The aim here is to find the strain along [100] under uniaxial stress at which the density of InPb4Te5 (I4/mmm) reaches 7.737 g/cm³, to within 0.005 g/cm³. This was done with calculations using r2SCAN in the unnamed plane-wave code. Only a fixed set of settings was available for the calculations, namely -3, -2, -1 and 0 %, so the answer has to be one of these.

Starting at 0 % gives a value of 7.705 g/cm³. It is known that stretching a crystal usually lowers its density. As the result up to this point was too low, this pointed towards -1 %, which gave 7.735 g/cm³. This is close enough to 7.737 g/cm³ to meet the tolerance, and so the search ended.